This section searches 15 crystals of four elements for a minimum direct gap of 2.238 eV within 0.100 eV, calculating one candidate after another with r2SCAN in the unnamed plane-wave code. For each candidate, the formation energy is available from earlier calculations. The values are these:

```
candidate    structure  formation energy (eV/atom)
Al2Ga2InSb5        R3m                     -0.2320
K2TaBiO6         Fm-3m                     -2.0747
Al4GaIn7N12       P3m1                     -0.5371
Sc2AlInO6           R3                     -3.1498
Y2ScGaN4          R-3m                     -1.4896
LiCuB2C2         P-3m1                     -0.1180
Li2MgZrO4        I-4m2                     -2.9490
NaInRe2O8          I-4                     -1.7651
ZrTiSn2O6         Pmm2                     -2.5247
Ba2SbPO6         Fm-3m                     -2.2580
AlGaAu2O4         R-3m                     -1.7010
ScAlIn2O6           R3                     -2.6443
Y2AlGaN4          P3m1                     -1.1981
Mg3AlGaO6          R3m                     -2.6986
Sr2CaHf3O9      P4/mmm                     -3.5687
```

The choice is guided by earlier results for crystals of four elements, in which a higher formation energy was mostly accompanied by a smaller minimum direct gap. Starting with Li2MgZrO4, the calculated minimum direct gap is 3.869 eV. Since the value lies above the target, AlGaAu2O4 is chosen for its higher formation energy of -1.7010 eV/atom. It yields 2.195 eV. This is the crystal sought. The search is complete after two runs.